Finding the pressure that gives GePbP2 (R3m) the wanted density

We need the pressure that brings the density of GePbP2 (R3m) to 4.917 g/cm³, within 0.050 g/cm³. Runs are made with rev-vdW-DF2 in CP2K. Results can be obtained only for 0, 1.5, 3 and 6 GPa.

First run, at 3 GPa: 5.419 g/cm³. Current result: too high. From physics, pressure raises the density. So the search moves to 0 GPa. Result: 4.933 g/cm³. The target was 4.917 g/cm³. This result is within the tolerance, so the search stops.